## Exercise: finding a target longitudinal speed of sound among crystals that contain niobium

Which of 16 crystals that contain niobium has a longitudinal speed of sound of 6.63 km/s, to within 0.10 km/s? The longitudinal speed of sound is calculated for one candidate at a time, with r2SCAN in the unnamed plane-wave code.

The table below lists the mean atomic mass of each candidate, which is already known.

```
candidate	mean atomic mass (u)
NbW3 (P4/mmm)	161
NbNiSi (half-Heusler)	60
LaNbO4 (P2/c)	49
Zr2NbCN2 (P3m1)	53
NbV5Ni2 (P-4m2)	58
Nb2O5 (Pmmn)	38
NbMoSi (P3m1)	72
HfNbB2 (R-3m)	73
TiNb2SiC4 (P3m1)	39
TiNbSi (P3m1)	56
Nb2W3 (R-3m)	147
Nb3W5 (Im-3m)	150
Ta2NbGe3 (P-3m1)	112
TaNbP2O10 (P4mm)	35
TaNb2W (Heusler)	138
NbMo2CN2 (P-6m2)	54
```

For crystals that contain niobium, previous calculations suggest that as the mean atomic mass rises, the longitudinal speed of sound tends to fall. We choose the next candidate on that basis.

First, TaNb2W is calculated, giving a longitudinal speed of sound of 4.68 km/s. This is too low, so the next candidate should have a lower mean atomic mass: NbNiSi, with 60 u. It gives 6.65 km/s. This crystal meets the requirement, so no further candidates need to be checked.